**Data for ZrO2 (P2_1/c): band gap against biaxial strain in the (001) plane**

The biaxial strain in the (001) plane at which the band gap of ZrO2 (P2_1/c) comes to 3.48 eV, within 0.02 eV, is sought. Calculations were performed with PBE in VASP. No settings other than -3, -1.5, 0, +1.5 and +3 % were considered in the calculations.

The first run, at -3 %, gives 3.95 eV. The extreme setting used first gave too high a value. Consequently, only the settings on one side were left to be tried, and the run with 0 % followed, yielding 3.63 eV. The target is estimated at about +1.4 % by a straight line through the two latest runs. The nearest setting that can be used is +1.5 %, and it gives 3.54 eV. By a linear estimate from the last two runs, the target lies at about +2.5 %. The run is made at the nearest available setting, +3 %, and gives 3.48 eV. The target 3.48 eV is thereby reached within the tolerance, and no further runs were made.